Out of 12 crystals that contain titanium, the aim was to find one with a minimum direct gap of 0.60 eV, allowing 0.09 eV. Candidates were calculated one after another with r2SCAN+rVV10 in VASP. Before these calculations, the crystal structures had been relaxed with PBE+D3(BJ). The table below listed the candidates with their mean atomic mass, which was known before the search began.

| candidate | mean atomic mass (u) |
|---|---|
| ZrHfTi2O8 (Pmm2) | 41.12 |
| TiSn3SeS7 (P3m1) | 58.95 |
| HfTiCl8 (P2) | 51.00 |
| HfTiSn3Se5S5 (P3m1) | 75.84 |
| TiSn2S6 (C2/m) | 53.07 |
| Ti2Cd2P3Cl3 (C2/m) | 51.98 |
| Hf2TiS6 (P-3m1) | 66.36 |
| ZrTiI2N2 (Pmm2) | 70.15 |
| TiPb2S6 (P-3m1) | 72.74 |
| HfTiO4 (P-3m1) | 48.39 |
| TiSn3S8 (P-3m1) | 55.04 |
| TiPtSe2S2 (P2/m) | 77.50 |

The choice was guided by earlier results for crystals that contain titanium: among them, a higher mean atomic mass mostly came with a smaller minimum direct gap. A first run was made for ZrTiI2N2, giving 0.72 eV. The last value exceeded the target, so TiPb2S6, with its higher mean atomic mass of 72.74 u, was calculated next, giving 0.52 eV. This crystal met the target within the tolerance, and the search ended after two runs.